For CF4 (C2/c), the question is which pressure gives a lattice parameter a of 8.0632 Å within 0.0300 Å. It is answered with rVV10 calculations, run in the unnamed plane-wave code. The choice is limited to 0, 2, 4, 6 and 8 GPa, since these are the only settings at which runs can be made.

At 0 GPa, the first run yields 8.3653 Å. Here the value is too high, and pressure usually shortens the lattice parameters. This points to 2 GPa as the next setting, which yields 8.0704 Å. The target, 8.0632 Å, is reached within the tolerance, so the search ends.